We want to know at which biaxial strain in the (001) plane the mean nearest-neighbour distance of Al2SbAs (P-4m2) reaches 2.5473 Å, within 0.0010 Å. We answer this with r2SCAN calculations in VASP. Runs are available at -0.75, 0, +0.75 and +1.5 % and at no other settings.

We begin at 0 % and obtain 2.5365 Å. The value obtained so far is too low. Since stretching a crystal usually moves its atoms apart, the next run uses +0.75 %, which gives 2.5438 Å. The last step did not go far enough, although its direction was right. A run further along, at +1.5 %, yields 2.5510 Å. Since +0.75 % and +1.5 % are neighbours among the available settings and the target of 2.5473 Å lies between their results, there is nothing further to try. Neither result is within the tolerance. The nearer one belongs to +0.75 %, at 2.5438 Å. Interpolating linearly between them, the target would be met at roughly +1.11 %.